Finding a crystal with a set Debye temperature among crystals that contain tin

Which of 8 crystals that contain tin has a Debye temperature of 399.9 K, within 10.0 K? We calculate the Debye temperature one candidate at a time with AM05 in SIESTA 5.4.2. The candidates and their volume per atom, as found in earlier calculations, are these:

| candidate | structure | volume per atom (Å³) |
|---|---|---|
| Mg2Sn | antifluorite | 25.88 |
| HfRu2Sn | Heusler | 16.22 |
| Ba6GeSnO2 | Fm-3m | 31.39 |
| Ba2ZrSnO6 | P4/mmm | 14.53 |
| MgSn2Bi2 | R-3m | 29.85 |
| Sn5Te4S | I4/mmm | 30.31 |
| SnSb | rock salt | 28.64 |
| SrSnO3 | cubic perovskite | 13.72 |

Earlier results for crystals that contain tin point to a trend. A larger volume per atom mostly comes with a lower Debye temperature, so we pick candidates accordingly. For SnSb, the first crystal calculated, the Debye temperature is 223.5 K. That's too low, so next is a crystal with a smaller volume per atom: Ba2ZrSnO6, at 14.53 Å³. It gives 513.7 K. That result is too high, so a crystal with a larger volume per atom comes next: HfRu2Sn, whose volume per atom is 16.22 Å³. It gives 403.9 K. This crystal meets the target, and the search ends after three runs.